Which of 9 crystals with the wurtzite structure has a band gap of 7.5 eV, within 0.2 eV? The band gap is calculated for one candidate at a time with PBE0 in PySCF. Before these calculations, the structures were relaxed with r2SCAN.

For each candidate, the mean atomic mass is known in advance, as listed below.

| candidate | mean atomic mass (u) |
|---|---|
| InAs | 94.9 |
| SiSn | 73.4 |
| InN | 64.4 |
| BN | 12.4 |
| SiGe | 50.4 |
| AlN | 20.5 |
| CuI | 95.2 |
| BAs | 42.9 |
| CuCl | 49.5 |

Among crystals with the wurtzite structure, a higher mean atomic mass has in earlier results mostly gone together with a smaller band gap. The search draws on this tendency.

For CuCl, the first candidate, the calculation yields 2.5 eV. This is too low, so a crystal with a lower mean atomic mass comes next. It is BN, with a mean atomic mass of 12.4 u, and it gives 7.4 eV. This value is close enough to the target of 7.5 eV. The search among the crystals ends here.